The question is which of 9 crystals that contain palladium has a density of states near the Fermi level of 0.97 states/eV per atom, within 0.05 states/eV per atom. The density of states near the Fermi level is calculated for one candidate at a time with WC in Elk. Before these calculations, the structures had been relaxed with a different method, PBE. Here is the mean atomic mass of every candidate, which is already available.

| candidate | mean atomic mass (u) |
|---|---|
| MnPd3 (Cu3Au type) | 93.5 |
| LiPdSi2 (Cmcm) | 42.4 |
| FePd3 (Cu3Au type) | 93.8 |
| LaPd2As2 (I4/mmm) | 100.3 |
| Pd3IrSi4 (P4mm) | 78.0 |
| CuPd3 (Pmmm) | 95.7 |
| Pd3PtSi4 (P4mm) | 78.3 |
| Pd3Pt (Cu3Au type) | 128.6 |
| ZrPd6Mo (Pmm2) | 103.2 |

Among crystals that contain palladium, the earlier results show a trend: a higher mean atomic mass mostly comes with a higher density of states near the Fermi level. This tells us where to look.

The first candidate, Pd3Pt, gives 1.98 states/eV per atom. Too high, so the next choice is MnPd3, whose mean atomic mass is lower at 93.5 u. The result is 0.98 states/eV per atom. So this is the one, and the search ends after two runs.